Which of the crystals of two elements comes closest to a target minimum direct gap?

Calculations with BLYP in VASP, one candidate at a time, are used to find which of 10 crystals of two elements has a minimum direct gap of 2.0 eV, within 0.2 eV. The crystal structures used here had been relaxed beforehand with PBE.

The table below lists the candidates with their mean atomic mass, which is already known.

| candidate | structure | mean atomic mass (u) |
|---|---|---|
| ZnO | rock salt | 40.69 |
| SiO2 | P4_12_12 | 20.03 |
| CO2 | P4_12_12 | 14.67 |
| Si3N4 | I-43d | 20.04 |
| Ge3N4 | P31c | 39.13 |
| Ta2O5 | Cmmm | 63.13 |
| CuCl | wurtzite | 49.50 |
| Ga2Se3 | Cc | 75.27 |
| Si3N4 | P6_3/m | 20.04 |
| SiO2 | P3_121 | 20.03 |

Earlier calculations on crystals of two elements show that the minimum direct gap mostly decreases as the mean atomic mass increases. This rule, which we apply only to crystals of two elements, guides the choice.

The first candidate is Si3N4 (P6_3/m), and its minimum direct gap comes out as 4.6 eV.

We are above the target, so we move to CuCl, with a higher mean atomic mass of 49.50 u. Its result is 0.7 eV.

The linear estimate from the last two results is a mean atomic mass of about 39.68 u. We take Ge3N4, whose mean atomic mass of 39.13 u is nearest, and obtain 2.1 eV.

That matches the target of 2.0 eV, and the search is complete.